## Search over biaxial strain in the (11-20) plane for a chosen mean nearest-neighbour distance of ScInN2 (R-3m)

The target is a mean nearest-neighbour distance of 2.3044 Å for ScInN2 (R-3m), with a tolerance of 0.0008 Å. The setting varied is the biaxial strain in the (11-20) plane. Each run uses PET-OMat-S in UPET. Calculations are available only at 0, +1, +2 and +3 %.

A first calculation at 0 % yields 2.2879 Å.
A result that is too low calls for a change of setting. The change is chosen because stretching a crystal usually moves its atoms apart. +1 % is taken next. It yields 2.2921 Å.
The last step brought the value closer but not close enough. The search continues to +2 %. The result is 2.2974 Å.
The last two runs define a straight line. It meets the target at about +3.3 %. The next run is at +3 %, the nearest available setting, and gives 2.3039 Å.
This is within the tolerance. The search ends here.